Aim: among 12 crystals that contain lithium, find one with a formation energy of -2.2609 eV/atom, within 0.0800 eV/atom. Candidates are calculated one by one with LAK in VASP 6.6.1. Each candidate's mean nearest-neighbour distance, taken from earlier calculations:

```
candidate	structure	mean nearest-neighbour distance (Å)
LiVCu2S4	P-42m	2.262
LiBS2	I-42d	2.065
LiZn	CsCl type	2.666
NaLiSO	P3m1	2.013
Li2WSnO6	R3	1.950
Li3Al2GaO6	P31m	1.787
LiCl	rock salt	2.538
Li3VS4	P-43m	2.271
Li4IBr3	Pm-3m	2.847
LiBeSb	P6_3mc	2.566
Li4GeO4	Cmcm	1.861
Li3SbS4	I-43m	2.529
```

For crystals that contain lithium, earlier results suggest that the formation energy is mostly higher where the mean nearest-neighbour distance is larger, so the choice follows the mean nearest-neighbour distance.

LiVCu2S4 comes first. Its formation energy is -0.9824 eV/atom. The result is too high. Next comes Li3Al2GaO6, whose mean nearest-neighbour distance is smaller (1.787 Å). It gives -2.5322 eV/atom. From the last two results, a straight line points to a mean nearest-neighbour distance near 1.870 Å. Li4GeO4 is nearest among those left, with 1.861 Å, and gives -2.1992 eV/atom. With this result the search has found its crystal, after three runs.